### Tuning the band gap of Rb2Se (antifluorite) by biaxial strain in the (110) plane

At which biaxial strain in the (110) plane does Rb2Se (antifluorite) have a band gap of 3.258 eV, within 0.005 eV? We answer this question with PBE0@PBE calculations in GPAW. The calculations use crystal structures that we relax beforehand with PBE. Only the settings 0, +0.8, +1.6 and +2.4 % are open to us for calculations.

The search starts at 0 %, where the result is 3.325 eV. I start at one end of the range, and the result is too high. This leaves settings on one side only. With +0.8 %, the value becomes 3.293 eV.

Drawing a straight line through the last two results, we place the target at about +1.68 %. At +1.6 %, the nearest setting we can use, the result is 3.261 eV. This lies within the tolerance of the target, so the search ends after three runs.

Here are all the runs described above, listed from first to last:

| strain (%) | band gap (eV) |
|---|---|
| 0 | 3.325 |
| 0.8 | 3.293 |
| 1.6 | 3.261 |